## Searching crystals of space group Pnma for a wanted volume per atom

We search 8 crystals of space group Pnma for a volume per atom of 10.533 Å³, within 0.200 Å³. Each candidate needs its own calculation. These use r2SCAN in the unnamed plane-wave code. The following table gives the known mean atomic mass of every candidate.

| candidate | mean atomic mass (u) |
|---|---|
| TiNiSi | 44.88 |
| LaScO3 | 46.37 |
| CaVO3 | 27.80 |
| ZrRuSi | 73.46 |
| ZrS2 | 51.78 |
| Al2GeO4F2 | 25.40 |
| PtSi | 111.58 |
| GaIr | 130.97 |

Among crystals of space group Pnma, a higher mean atomic mass mostly goes with a larger volume per atom. This is known from earlier results. It guides the choice of candidates.

1. The first candidate is PtSi. Its volume per atom comes out as 15.078 Å³.
2. We are above the target. Next is LaScO3, with a lower mean atomic mass of 46.37 u. Its result is 13.320 Å³.
3. Too high. We move to a lower mean atomic mass and choose Al2GeO4F2 (25.40 u). The result is 10.129 Å³.
4. A linear estimate from the last two results points to a mean atomic mass near 28.05 u. The closest remaining candidate is CaVO3 (27.80 u). The result is 10.568 Å³.

This crystal meets the tolerance. The search ends after four runs.